Using PET-MAD-S 1.6 in UPET, we search for the pressure at which the density of AuSbS2 (P3m1) equals 6.212 g/cm³ to within 0.010 g/cm³. The only settings at which we can run the calculation are 0, 0.5, 1 and 2 GPa.

We begin at 2 GPa, where the calculation yields 6.352 g/cm³.

To correct a value that is too high, we use the fact that pressure raises the density. It points to 1 GPa as the next setting, for which we find 6.216 g/cm³.

The result therefore lies close enough to the target of 6.212 g/cm³, and we stop after two runs.